At which strain along [1-100] under uniaxial stress does the volume per atom of Li3N (P6_3/mmc) reach 8.594 Å³, within 0.010 Å³? Calculations with PBE+D4 in VASP 6.6.1 are used to answer this question. Calculations are available only at the following settings: -3, -1.5, 0, +1.5 and +3 %.

Starting at 0 % gives a value of 8.468 Å³. It is well established that stretching a crystal usually gives it more volume. As the current result was too low, the setting +3 % was the sensible next choice, and it returned 8.601 Å³. With this result inside the tolerance, the search is complete after two runs. An interpolation between the calculated points places the exact value of 8.594 Å³ near +2.84 %.